Which of 13 crystals that contain indium has a band gap of 0.717 eV, within 0.060 eV? We calculate the band gap for one candidate at a time, with PBE in FLEUR MaX-R8.1.

Known mean atomic masses of the candidates:

| candidate | mean atomic mass (u) |
|---|---|
| Sc4Al2InN7 (R3m) | 32 |
| YAl2InN4 (Cmmm) | 39 |
| YScInN3 (Amm2) | 48 |
| YInN2 (P4/nmm) | 58 |
| AlGaInP3 (Imm2) | 51 |
| InBSbAs (Pmm2) | 81 |
| GaIn3Sb4 (P-43m) | 113 |
| In2SbAs (R-3m) | 107 |
| ScInO3 (R32) | 42 |
| ScInN2 (C2/c) | 47 |
| Ga3InSb3P (R3m) | 90 |
| YScIn2N4 (I4/mmm) | 52 |
| GaInSbP (P3m1) | 84 |

Among crystals that contain indium, a higher mean atomic mass has mostly gone with a smaller band gap in earlier results, and the choice follows this.

Starting with ScInN2, we obtain a band gap of 1.556 eV.

The result is above the target, so the next candidate has a higher mean atomic mass. InBSbAs, at 81 u, gives 0.000 eV.

Linear estimate from the last two results: mean atomic mass about 65 u. Nearest remaining: YInN2, with 58 u, giving 0.742 eV.

With the target, 0.717 eV, met, this is the crystal sought. The search ends after three runs.